Screening films that contain aluminium by electron affinity

Goal: among 9 films that contain aluminium, find one whose electron affinity is 2.3 eV within 0.1 eV. Method: PBEsol calculations in GPAW 26.7.0, one candidate after another.

Before choosing, we collect what is already known. Earlier calculations provide the band gap for each candidate:

\begin{tabular}{lrrr}
\hline
candidate & crystal structure & film & band gap (eV) \\
\hline
Al3As2P(010) & Imm2 & 17.9 Å & 0.88 \\
AlInB2Sb4(010) & Cm & 4.0 Å & 0.96 \\
AlGa4As5(11-20) & R3m & 6.0 Å & 0.18 \\
Al5InN6(010) & C2/m & 13.3 Å & 0.39 \\
AlGa2As2P(11-20) & P3m1 & 8.0 Å & 1.05 \\
AlBN2(100) & Pmn2\_1 & 12.7 Å & 2.82 \\
AlInSbAs(11-20) & R3m & 8.6 Å & 0.87 \\
Y2AlInN4(11-20) & P3m1 & 3.6 Å & 1.48 \\
Al2CS(11-20) & R3m & 5.1 Å & 0.00 \\
\hline
\end{tabular}

To decide which candidate to try, we use what is known about films that contain aluminium. Earlier results show that those with a larger band gap mostly have a smaller electron affinity.

Candidate 1 is AlInSbAs(11-20), with a calculated electron affinity of 4.1 eV. The value exceeds the target, so a crystal with a larger band gap comes next. For AlBN2(100), with 2.82 eV, the result is 2.2 eV. The result lies within the tolerance around the target, which makes this crystal the answer to the search.